Adjusting the pressure to reach a target lattice parameter a in Cs2ZnPbBr6 (Pmm2)

A value of the pressure is looked for at which the lattice parameter a of Cs2ZnPbBr6 (Pmm2) lies within 0.010 Å of 5.605 Å. The calculations are done in the unnamed code with LDA. It should be kept in mind that runs are possible at 0, 1, 2 and 3 GPa and at no other settings.

The first run is made at 0 GPa, and a value of 5.668 Å is obtained.

The result obtained so far is too high. This can be corrected by using the fact that pressure usually shortens the lattice parameters. On that basis 2 GPa is chosen, giving 5.544 Å.

A linear estimate from the last two runs puts the target at about 1.0 GPa. Since the nearest setting that can be used is 1 GPa, the next run is made there. It gives 5.601 Å.

The result is close enough to the target, 5.605 Å, and no further runs are needed. In total, three runs were made.

The table below summarises the runs described above, listed in the order in which they were performed.

```
pressure (GPa)  a (Å)
0               5.668
2               5.544
1               5.601
```